Setting the mean nearest-neighbour distance of Y2Al2SiGe (Amm2) by pressure

At what pressure does the mean nearest-neighbour distance of Y2Al2SiGe (Amm2) reach 2.6290 Å, within 0.0060 Å? Calculations with PBEsol in CP2K answer this. Only 0, 4, 8 and 16 GPa are open to calculation.

Start at 0 GPa. This gives 2.7575 Å.
The value so far is too high. Since pressure usually brings the atoms closer together, the next setting is 4 GPa. It gives 2.7184 Å.
By a linear estimate, the target lies at about 13.1 GPa. The closest available setting is 16 GPa, and it gives 2.6321 Å.
Close enough to the target of 2.6290 Å. The search ends after three runs.

The following table gathers the runs above in the order made.

```
pressure (GPa)  mean nearest-neighbour distance (Å)
0                                            2.7575
4                                            2.7184
16                                           2.6321
```